The question is which of 11 crystals that contain tellurium has a density of 6.6 g/cm³, within 0.1 g/cm³. Candidates were calculated one after another with PBEsol using the unnamed code. The following table gives the known mean atomic mass of every candidate.

```
candidate             mean atomic mass (u)
Sc6TeO12 (R-3)                        31.0
GeSb2Te4 (R3m)                       118.1
Ge2Sb2Te5 (Cm)                       114.1
Na2Te (antifluorite)                  57.9
SnTe (rock salt)                     123.2
HfTe2 (rutile)                       144.6
WTe3 (ReO3 type)                     141.7
HgTe (zinc blende)                   164.1
BaTe (Pmm2)                          132.5
CdTe (NiAs type)                     120.0
PtTe (NiAs type)                     161.3
```

The selection was guided by earlier results for crystals that contain tellurium, in which a higher mean atomic mass is mostly accompanied by a higher density.

1. The first candidate is Na2Te, whose density was calculated as 3.0 g/cm³.
2. A crystal with a higher mean atomic mass was needed after this low value, and CdTe, at 120.0 u, was calculated, giving 7.3 g/cm³.
3. A straight line through the last two results indicates a mean atomic mass near 109.9 u. Among those left, Ge2Sb2Te5 (114.1 u) is nearest and gave 6.3 g/cm³.
4. Too low a result led to the choice of a crystal with a higher mean atomic mass, namely GeSb2Te4 (118.1 u), which yielded 6.6 g/cm³.

The result matches the target of 6.6 g/cm³, and the search among the crystals was ended.